At what share of I replaced by Br does the electron affinity of PbI2 (single layer) come to 3.731 eV, within 0.020 eV? This is settled by calculations with Quantum ESPRESSO using PBEsol. Structural relaxation preceded the calculations and was performed with LDA. It should be kept in mind that the available settings are limited to 0, 12.5, 50 and 100 %.

The search begins at 50 %, where the result is 4.011 eV. This value is too high, and since a single run cannot show which direction to take, a second run is made at 12.5 %, giving 3.817 eV. Moving in the right direction without yet reaching the target, the search proceeds to 0 %, where the result is 3.738 eV. Since this meets the target of 3.731 eV within the tolerance, the search ended here, having required three runs in all.